Task: set the biaxial strain in the (001) plane so that the density of WMoO6 (P4mm) is 5.425 g/cm³, within 0.002 g/cm³. Method: PBE. Program: VASP 6.6.1. The available settings are -1.5, -0.75, 0, +0.75 and +1.5 %. No other setting can be run.

The search starts at 0 %. The result is 5.400 g/cm³. Result so far: too low. From physics, stretching a crystal usually lowers its density. The search therefore continues with -0.75 %, which gives 5.424 g/cm³. This is close enough. The search stops.